## Finding a wanted Debye temperature among crystals that contain iodine

Here the question is which of 11 crystals that contain iodine has a Debye temperature of 182.45 K, within 5.00 K. To answer it, I calculate the Debye temperature with MACE-MPA-0 in MACE 0.3.16, one crystal at a time.

For each candidate, the mean nearest-neighbour distance is known from earlier calculations and is given here.

\begin{tabular}{lr}
\hline
candidate & mean nearest-neighbour distance (Å) \\
\hline
Sr2AgIO6 (Fm-3m) & 2.1617 \\
CaLi4Se2I2 (P4/mmm) & 2.6808 \\
LiPbIO (C2/m) & 2.1957 \\
Th2PIO2 (P4mm) & 2.6270 \\
BaSrI2O (Ima2) & 2.8734 \\
CsTlIBr2 (P4/mmm) & 3.2423 \\
Ba2I2O (Ibam) & 2.9795 \\
BaLi4Se2I2 (P4/mmm) & 2.7810 \\
Na2AgI3 (P-3m1) & 3.1762 \\
Cs2GaAuI6 (P4/mmm) & 3.1481 \\
SrLi4Se2I2 (P4/mmm) & 2.7254 \\
\hline
\end{tabular}

Among crystals that contain iodine, a larger mean nearest-neighbour distance mostly goes with a lower Debye temperature, as earlier results show. This tells me which candidate to try.

First I calculate Th2PIO2, which gives 237.12 K. That is too high, so I turn to a crystal with a larger mean nearest-neighbour distance: BaSrI2O, whose mean nearest-neighbour distance is 2.8734 Å. It gives 142.50 K. From the last two results, a straight line suggests a mean nearest-neighbour distance near 2.7694 Å. I take BaLi4Se2I2, the nearest of those left at 2.7810 Å, and obtain 184.45 K. With this crystal I have found the one with 182.45 K, after three runs in all.